**Finding the strain along [001] under uniaxial stress at which SiO2 (I-42d) reaches a target band gap**

The goal is a band gap of 8.953 eV for SiO2 (I-42d), within 0.004 eV, by adjusting the strain along [001] under uniaxial stress. The runs below were done with G0W0@PBE in VASP. Before these calculations, the structures had been relaxed with a different method, PBEsol. Only the following settings can be run: -2, -1, 0, +1 and +2 %.

At 0 % the result is 8.934 eV. This is too low. One run does not show which direction to move in, so the second run is at +1 %, giving 8.911 eV. The linear estimate from the last two runs is about -0.8 %. The nearest setting I can use is -1 %, and it gives 8.953 eV. So -1 % does the job, giving 8.953 eV. That took three runs altogether.